Calculations with PBEsol, performed with Quantum ESPRESSO 7.5, are used to establish at which biaxial strain in the (001) plane the elastic constant C33 of Al2AsP (P-4m2) comes to 105 GPa within 2 GPa. The settings open to calculation are restricted to 0, +1.5, +3 and +4.5 %.

The first run, at 0 %, gives 118 GPa. The first run was made at the outermost setting available, and the value it gave lies above the target. Only settings on one side therefore remain, and the next run is made at +3 %, which gives 94 GPa. A straight line through the last two runs reaches the target at about +1.6 %. The nearest available setting is +1.5 %, which gives 106 GPa. The deviation from the target of 105 GPa is within the tolerance, so the search stops here, after three runs in all.